# Picking one of the crystals of space group Pmmm by its formation energy

We want to find, among 12 crystals of space group Pmmm, one with a formation energy of −2.3945 eV/atom, give or take 0.1000 eV/atom. I calculate the formation energy with AM05 in SIESTA 5.4.2 for one candidate after the other.

For every candidate the mean atomic mass is already available, as shown in the following table.

| candidate | mean atomic mass (u) |
|---|---|
| ZrHf2SiO8 | 50.4 |
| Hf3TiN4 | 79.9 |
| NbWMo2Ge8 | 87.5 |
| TiNbMo2N4 | 48.6 |
| Hf2NbWGe8 | 101.2 |
| Zr2TiNbN4 | 47.4 |
| ZrSiGe2O8 | 32.7 |
| Sr3HfF10 | 45.1 |
| HfSn3F10 | 51.8 |
| HfGe3F10 | 41.9 |
| CsSnBr2Cl | 89.4 |
| CsSnIBrCl | 98.8 |

In earlier results for crystals of space group Pmmm, the ones with a higher mean atomic mass were mostly also the ones with a higher formation energy, and that guided the order of the search.

First came ZrHf2SiO8. Its formation energy came out at −3.1335 eV/atom.

Too low, so the search moved to a higher mean atomic mass. The next candidate, Hf3TiN4 with 79.9 u, gave −2.0245 eV/atom.

Too high, so the search moved to a lower mean atomic mass. The next candidate, HfSn3F10 with 51.8 u, gave −2.8373 eV/atom.

After three runs, the search has come up empty. Going by the results so far and the rule we used to steer it, the crystal we want should have a mean atomic mass between 51.8 u and 79.9 u, but none of the remaining candidates falls in that range. The closest we got was Hf3TiN4, at −2.0245 eV/atom.